This section finds the share of Cl replaced by H giving KNaCl2 (P4/mmm) a band gap of 2.33 eV, within 0.07 eV, using PBEsol calculations in GPAW. Runs exist for 0, 25, 50, 75 and 100 % only. Other settings are not covered.

At 50 %, the first calculation yields 3.61 eV. Since the result exceeds the target and one run cannot show the trend, 100 % is tried next. Result: 2.33 eV. This value meets the target within the tolerance, and the search is finished after two runs.